This section determines the share of Ga replaced by Ge at which the maximum gap near the Fermi level of Ga4Te2SeS (sheet) equals 0.35 eV to within 0.06 eV, using PBEsol calculations in VASP. Within the present scheme, calculations are possible exclusively at 0, 6.25, 12.5 and 25 %.

At 0 %, the first calculation yields 1.48 eV. The search began at an extreme of the available settings. The value obtained there was too high, which leaves only settings on one side. Of these, 6.25 % is taken next and gives 1.31 eV. The change was in the right direction but insufficient, so the next run is made further on, at 25 %. It yields 0.32 eV. The result is within the tolerance, so the search is complete after three runs.